For HfO2 (P4_2/nmc), we want the biaxial strain in the (110) plane at which its density equals 10.259 g/cm³ within 0.030 g/cm³. Runs with revPBE in Quantum ESPRESSO 7.5 settle this. Calculations were possible only at -3, -2, -1 and 0 %.

We start at -3 %, which gives 10.600 g/cm³. The value so far is too high. Since stretching a crystal usually lowers its density, the next setting should lie on the side that corrects this, so we try -1 %, which gives 10.250 g/cm³. The result is within the tolerance, so the search is complete after two runs in total. If we interpolate between the runs, a value of exactly 10.259 g/cm³ would lie near -1.05 %.